The question is which biaxial strain in the (10-10) plane brings the volume per atom of Mg (hcp) to 23.32 Å³, within 0.07 Å³. It is answered with PET-OMAD-S in UPET. The data set covers -1.5, 0, +1.5 and +3 % and no other settings.

The first run, at -1.5 %, gives 21.98 Å³.

The current value is too low. The next setting is 0 %, because stretching a crystal usually gives it more volume. The result is 22.41 Å³.

By a straight line through the last two points, the target lies at about +3.2 %. Nearest setting: +3 %. Result: 23.35 Å³.

This is close enough to 23.32 Å³. The search is complete.